At which share of Na replaced by Li does the formation energy of Na3Sb (P6_3/mmc) reach -0.6774 eV/atom, within 0.0100 eV/atom? This section answers the question with LDA calculations in SIESTA. Calculations are available only at 0, 33.3, 66.7, 83.3 and 100 %.

Beginning at 0 %, the calculation returns -0.4837 eV/atom. A value that is too high at the extreme setting of the range leaves only one direction open. The search continued with 33.3 % and obtained -0.5006 eV/atom.

The result approached the target but did not reach it. A further step to 66.7 % gives -0.5915 eV/atom. From a linear estimate through the last two points, the target lies at about 98 %. The next run therefore uses 100 % and gives -0.6802 eV/atom. This satisfies the tolerance around the target -0.6774 eV/atom, and the search concludes after four runs.